## Finding a crystal with a given minimum optical phonon frequency among crystals of space group Imm2 that contain sulfur

Calculations with PBEsol in the unnamed plane-wave code were used to find, among 9 crystals of space group Imm2 that contain sulfur, one whose minimum optical phonon frequency is 43.3 cm⁻¹, within 2.0 cm⁻¹. One candidate was calculated at a time. The mean nearest-neighbour distance of each candidate is known from earlier calculations and is listed below.

| candidate | mean nearest-neighbour distance (Å) |
|---|---|
| CdHg2S3 | 2.5297 |
| Cd3TeSeS | 2.6206 |
| Hg3TeSeS | 2.6410 |
| Zn4CdSe4S | 2.4294 |
| Cd4HgS5 | 2.5236 |
| Cu2GeSe2S | 2.3043 |
| BeHg2S3 | 2.2461 |
| Cu2GeS3 | 2.2419 |
| Cu2SnS3 | 2.2963 |

The candidates were chosen with the help of earlier results for crystals of space group Imm2 that contain sulfur, in which a larger mean nearest-neighbour distance mostly goes together with a lower minimum optical phonon frequency.

A value of 52.3 cm⁻¹ was obtained for Cu2GeSe2S, the first candidate. Too high a result was obtained, and the next candidate, Zn4CdSe4S, was picked for its larger mean nearest-neighbour distance of 2.4294 Å. Its result is 43.5 cm⁻¹. This lies within the tolerance, and the search was stopped after two runs, with this crystal as the result.